Our aim is a crystal with a maximum lasting d-shell moment of 2.581 μB, within 0.008 μB, among 10 crystals of space group P4/nmm that contain germanium. We calculate candidates one after the other with PBEsol+DMFT in w2dynamics 1.1.5 on the bands of Quantum ESPRESSO 7.5. These calculations start from structures that we relax beforehand with r2SCAN. The calculations assume a paramagnet at 600 K.

The following table collects the maximum instantaneous d-shell moment of the candidates from earlier calculations.

```
candidate,max. instantaneous moment of a d shell (μB)
TiVGe,1.8
CaNiGe,1.0
AlCoGe,1.3
CoSiGe,1.3
ZrTiGe,1.6
NiPtGe,1.0
NiSiGe,1.0
HfTiGe,1.6
AlFe2Co4Ge,2.8
NiPdGe,1.0
```

For crystals of space group P4/nmm that contain germanium, earlier results show that the maximum lasting d-shell moment mostly rises with the maximum instantaneous d-shell moment, with a larger maximum instantaneous d-shell moment giving a larger maximum lasting d-shell moment. This steers the search.

The search begins with CaNiGe. Its maximum lasting d-shell moment is 0.094 μB.

Too low. We therefore turn to AlFe2Co4Ge, whose maximum instantaneous d-shell moment is larger at 2.8 μB, and obtain 2.576 μB.

The result identifies this crystal as the one sought, which completes the search.